To find which of 11 films that contain hafnium has a density of states near the Fermi level of 0.93 states/eV per atom within 0.03 states/eV per atom, I calculated the density of states near the Fermi level for one candidate at a time with PBEsol in VASP. Previous calculations have already provided the mean nearest-neighbour distance of all candidates, as shown here:

| candidate | crystal structure | film | mean nearest-neighbour distance (Å) |
|---|---|---|---|
| Li2Hf3Ru5(110) | – | 11 Å, Li at the surface | 2.644 |
| HfSi2(100) | Fddd | 3.8 Å | 2.515 |
| Zr2HfTi3N6(100) | C2/m | 14.0 Å | 2.096 |
| HfTiCN(110) | P4/mmm | 4.4 Å | 2.119 |
| HfNi2Si(001) | Pmma | 6.0 Å | 2.390 |
| HfTiN2(11-20) | P-6m2 | 9.1 Å | 2.079 |
| Hf3Be2Sn5(11-20) | – | 8 Å, Be at the surface | 2.796 |
| ZrHfIn2(010) | P2_1/m | 8.2 Å | 2.879 |
| HfVNiSi2(100) | I-4m2 | 7.5 Å | 2.409 |
| HfC(110) | rock salt | 13.0 Å | 2.239 |
| ZrHf3CN(010) | Amm2 | 7.5 Å | 2.209 |

A rule of thumb from earlier work on films that contain hafnium: where the mean nearest-neighbour distance is larger, the density of states near the Fermi level is mostly higher. This guides the choice here. First up is Hf3Be2Sn5(11-20), with a density of states near the Fermi level of 0.72 states/eV per atom. The result is below the target, so I moved to a crystal with a larger mean nearest-neighbour distance, namely ZrHfIn2(010) (2.879 Å). That gives 0.95 states/eV per atom. So this crystal is the one, found after two runs.